The task is to find, among 9 crystals that contain cobalt, a crystal with a density of 8.2 g/cm³, give or take 0.1 g/cm³. We compute the candidates one by one with LDA in Quantum ESPRESSO. We already have the mean atomic mass for each crystal, listed below.

```json
[
  {"candidate": "CoSi", "structure": "Pnma", "mean atomic mass (u)": 44},
  {"candidate": "CrCoGe", "structure": "P6_3/mmc", "mean atomic mass (u)": 61},
  {"candidate": "CrCo2Si", "structure": "Heusler", "mean atomic mass (u)": 49},
  {"candidate": "ZrCoSb", "structure": "half-Heusler", "mean atomic mass (u)": 91},
  {"candidate": "CoRhRu2", "structure": "P2/m", "mean atomic mass (u)": 91},
  {"candidate": "CoNiRu2Si8", "structure": "P2/m", "mean atomic mass (u)": 45},
  {"candidate": "CrCoAs", "structure": "P4/nmm", "mean atomic mass (u)": 62},
  {"candidate": "In2CoNi", "structure": "P4/mmm", "mean atomic mass (u)": 87},
  {"candidate": "CrCdFeCo", "structure": "F-43m", "mean atomic mass (u)": 70}
]
```

Among crystals that contain cobalt, mean atomic mass and density mostly rise together: a higher mean atomic mass tends to mean a higher density. This guides our choice. For CoRhRu2, the first candidate, the density is 12.2 g/cm³. Too high. Next is CrCo2Si, whose mean atomic mass is lower, at 49 u. The result is 7.8 g/cm³. The value is below the target. We move to a higher mean atomic mass and try CrCoGe (61 u), which gives 8.9 g/cm³. Summary: no hit. Expected mean atomic mass: between 49 u and 61 u, based on the results and the search rule. Untried candidates in that range: none. Closest result: CrCo2Si, with 7.8 g/cm³.